Target: a minimum direct gap of 0.603 eV, within 0.060 eV, among 12 crystals that contain phosphorus. Calculations run one candidate at a time, with HSEsol in VASP. The crystal structures had been relaxed with r2SCAN before these calculations.

The mean atomic mass is already known for every candidate and is listed below.

```
candidate  structure  mean atomic mass (u)
ZnSnP2         I-42d                    62
Ga6AsP5           Cm                    54
Ag3PO4         P-43n                    52
In5As3P2        Imm2                    86
GaBP2            R3m                    36
Al5As3P2        Imm2                    42
In6AsP5           Cm                    77
Al2SbP          P3m1                    52
Ga5As3P2        Imm2                    64
In2AsP           R3m                    84
CsZn4P3       P4/mmm                    61
AlInAsP         P3m1                    62
```

Guide for the choice: in earlier results for crystals that contain phosphorus, mean atomic mass and minimum direct gap mostly move in opposite directions, a higher mean atomic mass with a smaller minimum direct gap. First candidate: Al2SbP, with a minimum direct gap of 0.912 eV. Since the value is too high, CsZn4P3 is tried next for its higher mean atomic mass of 61 u. It gives 0.803 eV. Linear estimate from the last two results: a mean atomic mass of about 78 u. Next is In6AsP5 (77 u), the closest left, with 1.071 eV. Contrary to the rule of thumb, In6AsP5 moved away from the target, so the mean atomic mass is not all that matters. The search continues. Since the value is too high, In5As3P2 is tried next for its higher mean atomic mass of 86 u. It gives 0.622 eV. Close enough to 0.603 eV, so this crystal is the one looked for.